At which strain along a shortest lattice vector under uniaxial stress does the ionisation energy of Sb2Se3 (single layer) come to 5.26 eV, within 0.01 eV? We answer this with PBEsol calculations in Quantum ESPRESSO. We can only run the calculation at 0, +1, +2 and +4 %.

Our first run is at +1 % and gives 5.22 eV. That is too low, and one run does not tell us which way to go, so we try a second run at 0 %. It gives 5.17 eV. A straight line through the last two runs reaches the target at about +1.8 %. The nearest available setting is +2 %, which gives 5.26 eV. This is close enough to the target of 5.26 eV, and the search ends after three runs.

Below is the full list of runs described so far, in the order in which they were made.

```
strain (%)  ionisation energy (eV)
1                             5.22
0                             5.17
2                             5.26
```